### Searching crystals of space group I4_1/amd for a given electronic permittivity

To find which of 14 crystals of space group I4_1/amd reaches an electronic permittivity of 4.16 (within 0.10), I ran PBE in VASP 6.6.1 on one candidate after another. From earlier calculations I already had the band gap of each candidate:

| candidate | band gap (eV) |
|---|---|
| SnSiO4 | 1.94 |
| ZrO2 | 3.89 |
| CeSnO4 | 1.53 |
| TiCO4 | 2.11 |
| CaCrO4 | 2.24 |
| CsReO4 | 4.15 |
| YPO4 | 5.88 |
| LuAlN2 | 1.37 |
| NbBO4 | 2.65 |
| ZrSnO4 | 2.52 |
| YAsO4 | 3.68 |
| BiVO4 | 2.65 |
| TiO2 | 2.10 |
| SrCu2O2 | 1.78 |

Among crystals of space group I4_1/amd, a larger band gap has mostly gone with a lower electronic permittivity in earlier results. I relied on that when picking candidates. For TiCO4, my first candidate, the electronic permittivity is 6.22. This is too high, so a crystal with a larger band gap is next: ZrO2, with 3.89 eV. It gives 4.44. A straight line through the last two results puts the target at a band gap of about 4.17 eV. Of the candidates left, CsReO4 comes nearest with 4.15 eV, and it gives 2.48. Short answer: I didn't find one. Based on the results so far and the rule behind the search, the crystal should have a band gap between 3.89 eV and 4.15 eV, and I have no untried candidate in that range. For reference, the closest was ZrO2 with 4.44.